**Screening crystals that contain calcium for a target value of band gap**

Which of 10 crystals that contain calcium has a band gap of 1.42 eV, within 0.20 eV? Calculations with rSCAN in VASP answer this, one candidate at a time. Before these calculations were made, the structures had been relaxed with a different method, PBEsol. What is known in advance is the mean atomic mass of each candidate, set out below.

<table>
<tr><th>candidate</th><th>structure</th><th>mean atomic mass (u)</th></tr>
<tr><td>CaTaBiO6</td><td>F-43m</td><td>58.44</td></tr>
<tr><td>CaHoPd2</td><td>Heusler</td><td>104.46</td></tr>
<tr><td>CaHfSnPbO6</td><td>F-43m</td><td>64.05</td></tr>
<tr><td>SrCa3O4</td><td>Pm-3m</td><td>33.98</td></tr>
<tr><td>CaCl2</td><td>Pnnm</td><td>36.99</td></tr>
<tr><td>CaAuAs</td><td>P6_3/mmc</td><td>103.99</td></tr>
<tr><td>CaTi2PbS6</td><td>P4/mmm</td><td>53.54</td></tr>
<tr><td>CaZnSnSe4</td><td>Aem2</td><td>77.15</td></tr>
<tr><td>CaTaSbO6</td><td>F-43m</td><td>48.75</td></tr>
<tr><td>CaZn2P2</td><td>P-3m1</td><td>46.56</td></tr>
</table>

Earlier results for crystals that contain calcium show that those with a higher mean atomic mass mostly have a smaller band gap. This guides the choice among the candidates.

1. The search starts with CaHfSnPbO6, and the result is 3.87 eV.
2. This is too high, so a crystal with a higher mean atomic mass comes next: CaAuAs, whose mean atomic mass is 103.99 u. It gives 0.00 eV.
3. As the last result is too low, we move to CaZnSnSe4, whose mean atomic mass is lower at 77.15 u, and obtain 1.49 eV.

This meets the target 1.42 eV within the tolerance, and the search among the crystals concludes after three runs.